Question: which of 8 crystals that contain tin has a band gap of 1.5 eV, within 0.1 eV? We calculate the band gap with MS2 in VASP, one candidate at a time. Structure relaxation was done separately, with PBE.

For each candidate we already have the mean atomic mass:

```
candidate              mean atomic mass (u)
ZrTiSn2O6 (P4mm)                         47
SnSiO4 (C2)                              35
GeSnO4 (F-43m)                           43
Si3Sn2 (R3m)                             64
GeSnTeSe (R3m)                           99
Cu2HgSnSe4 (I-42m)                       95
Hf2Si4GeSnO16 (P-4m2)                    38
Mn5Sn3 (P6_3/mcm)                        79
```

Among crystals that contain tin, a higher mean atomic mass has mostly gone with a smaller band gap in earlier results, so the search uses that.

GeSnTeSe first. Its band gap is 0.4 eV. The value falls short. A lower mean atomic mass should help, so Mn5Sn3, at 79 u. It gives 0.0 eV. The rule of thumb fails for Mn5Sn3: its result moves away from the target. The mean atomic mass is not the whole story, and we keep going. Since that is too low, we pick a crystal with a lower mean atomic mass, namely GeSnO4 at 43 u. It gives 2.1 eV. Linear estimate from the last two results: a mean atomic mass of about 53 u. The closest remaining candidate is ZrTiSn2O6 (47 u). Result: 1.6 eV. That fits, so the search stops with this crystal after four runs.